For ZnSe (zinc blende), the thickness of a film with (110) faces is sought at which the minimum direct gap comes to 1.92 eV (within 0.02 eV). Calculations with PBE in GPAW 26.7.0 were used for this. All structures were relaxed with PBEsol before these calculations were carried out. Runs can only be performed at the following settings: 6, 10, 13.9 and 17.9 Å.

At 6 Å, a value of 2.08 eV is obtained.

13.9 Å was taken next, giving 1.78 eV. This follows because the first run, made at an extreme setting, was too high, so only settings on one side were left.

The target lies between the results at 6 Å and 13.9 Å, so 10 Å is tried next. It gives 1.91 eV.

This falls within the tolerance, so the search is complete after three runs.